**Which of the crystals that contain cobalt has the wanted maximum instantaneous d-shell moment**

The task was to find a crystal with a maximum instantaneous d-shell moment of 1.94 μB, within 0.06 μB, among 16 crystals that contain cobalt. Calculations used PBEsol+DMFT in w2dynamics 1.1.5 on the bands of Quantum ESPRESSO 7.5, one crystal after another. We did not relax the structures here. That had been done earlier with r2SCAN. The calculations assume a paramagnet at 600 K.

Each candidate had a maximum lasting d-shell moment from previous calculations. These values are listed below.

| candidate | structure | max. lasting moment of a d shell (μB) |
|---|---|---|
| VCo2Si2 | I4/mmm | 0.7 |
| Co3Ni3Ir | R3m | 1.0 |
| FeCoRuGe | F-43m | 2.7 |
| CoSn2 | I4/mcm | 0.2 |
| LiCo2Si | Heusler | 0.1 |
| MnCoIrGe | F-43m | 3.6 |
| Co3CuPd4O8 | R-3m | 1.8 |
| AlGaFe2Co4 | P4/nmm | 2.6 |
| VCo3 | Cu3Au type | 0.2 |
| CoPt3 | Cu3Au type | 1.8 |
| CoNi2Pt12 | I4/m | 1.7 |
| Co2SiGe | P2_1 | 0.1 |
| Ga2CoIr | P4/mmm | 0.3 |
| CaCo2Ge2 | I4/mmm | 0.1 |
| Co3Pt | Cu3Au type | 1.1 |
| CoGe2 | rutile | 0.2 |

We relied on a trend seen in crystals that contain cobalt. Where the maximum lasting d-shell moment was larger, the maximum instantaneous d-shell moment was mostly larger too. The next candidate was picked on that basis.

The first candidate was CoGe2. Its maximum instantaneous d-shell moment came out as 1.35 μB.

The value fell short, so we moved to a larger maximum lasting d-shell moment. Co3Pt, at 1.1 μB, gave 1.73 μB.

The linear estimate gave a maximum lasting d-shell moment of about 1.6 μB. CoNi2Pt12, at 1.7 μB, was the nearest candidate left. Its result was 1.93 μB.

That was within the tolerance, so this crystal was the one sought. No more crystals were tried.